The aim is to find, among 10 crystals of space group R3m, a crystal whose basal-plane Drude plasma energy is 4.3 eV, to within 0.1 eV. Candidates are calculated one after the other using PBEsol in Quantum ESPRESSO.

From earlier calculations, the candidates have the following values of Fermi velocity.

| candidate | mean Fermi velocity (×10⁵ m/s) |
|---|---|
| Ti2InN | 2.58 |
| Ti2GaN | 3.40 |
| TiNbAsC | 2.98 |
| HfTiSiC | 4.85 |
| Ti2AlN | 3.48 |
| ZrNbC | 3.81 |
| TiNbN2 | 4.17 |
| BaNiCu2 | 4.71 |
| HfTiC | 3.27 |
| ZrTiC | 3.30 |

As a guide, earlier results show that crystals of space group R3m with a higher Fermi velocity mostly have a higher basal-plane Drude plasma energy. First up is TiNbN2, with a result of 4.9 eV. That is above the target. Next comes Ti2AlN, with a lower Fermi velocity of 3.48 ×10⁵ m/s, and it gives 4.1 eV. The last two results, joined by a straight line, suggest a Fermi velocity of about 3.65 ×10⁵ m/s. Next is therefore ZrNbC, at 3.81 ×10⁵ m/s, the nearest remaining candidate, giving 4.3 eV. This crystal is within the tolerance, and the search is complete.